On locating a prescribed maximum zone-centre phonon frequency without LO shift among crystals of four elements

One of 10 crystals of four elements with a maximum zone-centre phonon frequency without LO shift of 310.1 cm⁻¹, within a tolerance of 20.0 cm⁻¹, is sought. The candidates are calculated in turn with PBE+D3(BJ), using VASP 6.6.1.

For each candidate, the volume per atom has already been calculated. The values are given below.

| candidate | structure | volume per atom (Å³) |
|---|---|---|
| NbInP2Br2 | Pm | 24.73 |
| ZnCd2SnO4 | Amm2 | 13.87 |
| LaBiTe2O | P4/nmm | 28.61 |
| TiSnN2Cl2 | Pmm2 | 18.04 |
| Al2Se2BrCl | Pmm2 | 22.55 |
| ZrHfSe2S2 | Pm | 23.13 |
| HfZnAl2O6 | P-3m1 | 11.26 |
| ScBiS2O | P4/nmm | 19.79 |
| BaZrI2O2 | P4mm | 24.56 |
| MgZnH4O4 | C2/m | 8.01 |

Earlier results for crystals of four elements show that those with a larger volume per atom mostly have a lower maximum zone-centre phonon frequency without LO shift. This is used to guide the choice of candidates. The search begins with Al2Se2BrCl, and its maximum zone-centre phonon frequency without LO shift is found to be 384.9 cm⁻¹. A crystal with a larger volume per atom is needed because the last value is too high. The choice falls on ZrHfSe2S2 (volume per atom 23.13 Å³), which gives 306.5 cm⁻¹. With this, the crystal that was sought has been found.